Here the task is to find, among 8 crystals that contain boron, a crystal whose effective hole mass is 1.524 mₑ, with a tolerance of 0.040 mₑ. Each candidate is calculated separately with PBEsol, running VASP 6.6.1. The geometries used here come from an earlier relaxation with PBE, which is a different method. The table below lists the minimum direct gap of every candidate, taken from earlier calculations.

| candidate | structure | minimum direct gap (eV) |
|---|---|---|
| NbBO4 | I4_1/amd | 2.567 |
| Al2InBN4 | Pm | 1.964 |
| YAl3B2N6 | P3m1 | 2.499 |
| InB2P3 | R3 | 0.684 |
| B3BiO6 | C2 | 4.171 |
| GaInB2N4 | P3m1 | 0.877 |
| Al3InB2N6 | P3m1 | 0.981 |
| ScAlB2N4 | P-42m | 2.633 |

For crystals that contain boron, I know from earlier results that the effective hole mass mostly rises with the minimum direct gap. Where I need a larger effective hole mass, I pick a candidate whose minimum direct gap is larger.

The first candidate is GaInB2N4. It gives 0.679 mₑ. That is too low, so I turn to a crystal with a larger minimum direct gap: ScAlB2N4, at 2.633 eV. It gives 1.502 mₑ. The result lies within the tolerance of the target, which makes this the crystal I wanted.